Finding a target elastic constant C33 within crystals of space group P3m1

Goal: an elastic constant C33 of 327.28 GPa, with a tolerance of 10.00 GPa. Candidates: 13 crystals of space group P3m1. Method: SevenNet-0 in SevenNet, one crystal per run. Known from earlier calculations, the mean nearest-neighbour distance values of the candidates are as follows.

```
candidate   mean nearest-neighbour distance (Å)
Sc3Al2InN6                               2.0100
ZrSi5C6                                  1.9068
Cd7HgTe2S6                               2.6069
Al2InB3N6                                1.6741
Hg3TeSeS                                 2.6786
AlGaInN3                                 1.9650
Hg2SeS                                   2.6307
NaNiCuS2                                 2.4001
HfTiSO                                   2.3035
AuSbTe2                                  2.8428
AlCuO2                                   1.8367
Zn3Te2Se                                 2.5893
MnCo9PdPt                                2.5058
```

Among crystals of space group P3m1, those with a larger mean nearest-neighbour distance mostly have a lower elastic constant C33, according to earlier results. The choice follows that.

The first candidate is AuSbTe2. Its elastic constant C33 comes out as 42.28 GPa. The last result is below the target, so the search moves to a smaller mean nearest-neighbour distance. Sc3Al2InN6, with 2.0100 Å, gives 212.78 GPa. To bring the value up, the next candidate has a smaller mean nearest-neighbour distance: Al2InB3N6 (1.6741 Å). It returns 525.50 GPa. The last two points suggest, on a straight line, a mean nearest-neighbour distance of about 1.8870 Å. With 1.9068 Å, ZrSi5C6 is the closest remaining choice, giving 390.93 GPa. A straight line through the last two results puts the target at a mean nearest-neighbour distance of about 2.0169 Å. Closest among those left is AlGaInN3 (1.9650 Å), which gives 329.18 GPa. This is the crystal that was looked for.